Among 14 crystals that contain oxygen, one with a density of 3.1 g/cm³ is sought. The tolerance is 0.2 g/cm³. Candidates are calculated one after another with MACE-MPA-0 in MACE 0.3.16.

Each candidate appears below with its known mean atomic mass.

<table>
<tr><th>candidate</th><th>structure</th><th>mean atomic mass (u)</th></tr>
<tr><td>La2AlGaO6</td><td>P4/mcc</td><td>47</td></tr>
<tr><td>ZrHf2SiO8</td><td>P-42m</td><td>50</td></tr>
<tr><td>Mg3ZnHg2O6</td><td>C2</td><td>53</td></tr>
<tr><td>Li7AgO4</td><td>P-43m</td><td>18</td></tr>
<tr><td>AlIn2Cu3O6</td><td>C2/m</td><td>45</td></tr>
<tr><td>HgPb2B2O6</td><td>R-3m</td><td>67</td></tr>
<tr><td>BaSr2Ti3O9</td><td>P4/mmm</td><td>40</td></tr>
<tr><td>ZnBe3O4</td><td>Amm2</td><td>20</td></tr>
<tr><td>BSbO4</td><td>I4_1/amd</td><td>33</td></tr>
<tr><td>SrCaZr2O6</td><td>P4/mmm</td><td>41</td></tr>
<tr><td>Si2SnPbO8</td><td>Pm</td><td>43</td></tr>
<tr><td>CsBiO2</td><td>R-3m</td><td>93</td></tr>
<tr><td>Y2MnNiO6</td><td>P-6m2</td><td>39</td></tr>
<tr><td>Ca3Sc2HfO9</td><td>P-3m1</td><td>36</td></tr>
</table>

The choice of candidates is guided by earlier results. For crystals that contain oxygen, those with a higher mean atomic mass mostly have a higher density.

1. Candidate 1 is Si2SnPbO8, with a density of 6.6 g/cm³.
2. The result is too high. So the search turns to a lower mean atomic mass. The choice is ZnBe3O4, at 20 u. Its result is 3.8 g/cm³.
3. The target is lower than this. A lower mean atomic mass is needed. Li7AgO4, with 18 u, yields 3.1 g/cm³.

This is within the tolerance. This crystal is the one sought.